Calculations with PBEsol in VASP are run on one candidate at a time to find which of 12 crystals that contain aluminium has a shear modulus of 168.2 GPa, within 3.0 GPa.

For each candidate, the volume per atom is already available from earlier calculations and is collected in the table that follows.

```
candidate      structure  volume per atom (Å³)
AlInO3              Imma                 9.987
AlGaCu2Se4           I-4                21.431
Al3GaH12            R-3m                11.644
ZrHf3Al2C2          P3m1                16.455
TiAlN2             I-42d                11.218
Al2GaInS6             R3                18.388
YAl2Ga2InN6           C2                12.617
Al3InN4               Cm                11.633
AlSb         zinc blende                29.343
AlGa2N3            P-3m1                 9.038
ScAlCu2O4           P2/m                11.255
Al3BiO6               R3                10.002
```

Since earlier results for crystals that contain aluminium show that those with a larger volume per atom mostly have a lower shear modulus, the volume per atom served as a guide in choosing the next candidate.

For TiAlN2, the first crystal tried, the result is 77.4 GPa. That result is too low, so the next candidate is a crystal with a smaller volume per atom: AlGa2N3, whose volume per atom is 9.038 Å³. It gives 169.6 GPa. With this the search ended, since this crystal meets the target of 168.2 GPa, after two runs in total.